A crystal with the target band gap among crystals of space group Pmmm that contain oxygen

The question is which of 10 crystals of space group Pmmm that contain oxygen reaches a band gap of 4.16 eV within 0.05 eV. Each candidate gets its own PBE0 calculation in VASP. The crystal structures were relaxed beforehand with r2SCAN, not with the method used here.

The mean atomic mass is already known for every candidate and is listed below.

```
candidate,mean atomic mass (u)
BaSrTiSnO6,48.75
ZrHf2TiO8,52.01
BaZrHfPbO6,71.02
HfTiO4,48.39
BaSrHfTiO6,54.73
BaSrZrTiO6,46.00
TiSiO4,23.32
SnSiO4,35.13
TiSi2SnO8,29.23
ZrTiO4,33.85
```

I rely on a trend seen in earlier results for crystals of space group Pmmm that contain oxygen: those with a higher mean atomic mass mostly have a larger band gap. For BaSrHfTiO6, the first candidate, I get 4.56 eV. That is too high, so I take a crystal with a lower mean atomic mass: HfTiO4, with 48.39 u. It gives 4.14 eV. So this is the one, found after two runs.